Volume per atom of TiNbW2S8 (P3m1) tuned by biaxial strain in the (0001) plane

Goal: a volume per atom of 18.46 Å³ (within 0.06 Å³) for TiNbW2S8 (P3m1), to be reached by adjusting the biaxial strain in the (0001) plane. All runs used PBE+D3(BJ) in VASP. Runs were possible only at -2, -1, 0, +1 and +2 %.

First run at 0 %: 17.88 Å³. Result too low. Because stretching a crystal usually gives it more volume, the search moved to +1 %, which returned 18.18 Å³.

From a straight line through the last two points, the target lay at about +1.9 %. At +2 %, the nearest available setting, the result was 18.48 Å³. That met the target within the tolerance. The search was closed after three runs.